Here is how I searched 8 point defects in crystals that contain indium for a gap between filled and empty levels of 0.708 eV, within 0.020 eV. The runs used r2SCANh in the unnamed plane-wave code, one candidate at a time. These are the changes in volume per atom from earlier calculations, one per candidate.

| candidate | crystal structure | defect | change in volume (%) |
|---|---|---|---|
| CrIn2TeO8 | Cmmm | F-doped, cell of 24 atoms | 0.95 |
| InAs | zinc blende | 12.5% B | −7.69 |
| In3AgP2Se2 | P-4m2 | Tl-doped, cell of 32 atoms | 0.38 |
| InCuSe2 | I-42d | Sc-doped, cell of 32 atoms | −0.11 |
| ZnIn2SnAs4 | I-42m | P-doped, cell of 32 atoms | −0.66 |
| GaInTe2 | I4/mcm | 25% S | −4.79 |
| InN | wurtzite | Na-doped, cell of 48 atoms | 0.77 |
| MgInAg2F7 | Imma | Hg-doped, cell of 44 atoms | −0.06 |

Earlier results for point defects in crystals that contain indium show that those with a larger change in volume per atom mostly have a larger gap between filled and empty levels. I used that to pick the next candidate.

F-doped CrIn2TeO8 came first, with a result of 1.378 eV. That is too high, so I picked a crystal with a smaller change in volume per atom: GaInTe2 with 25% S, at −4.79 %. It gave 0.403 eV. The value was too low, so the next candidate needed a larger change in volume per atom. P-doped ZnIn2SnAs4 has −0.66 %. Its result was 0.719 eV. This one fits, so I stopped here.